Pressure needed to reach a target effective electron mass in Sr2TiPbO6 (Amm2)

Using PBE in VASP, we determine at which pressure the effective electron mass of Sr2TiPbO6 (Amm2) comes to 0.45 mₑ, within 0.01 mₑ. For this question, results exist at 3, 6, 9 and 12 GPa only.

At 6 GPa, the starting point, the result is 0.53 mₑ. Too high so far. A second point is needed to see the direction, and the run at 12 GPa gives 0.41 mₑ. A straight line through the last two runs reaches the target at about 10.0 GPa. The nearest available setting is 9 GPa, which gives 0.46 mₑ. This is close enough to 0.45 mₑ to stop, after three runs in total.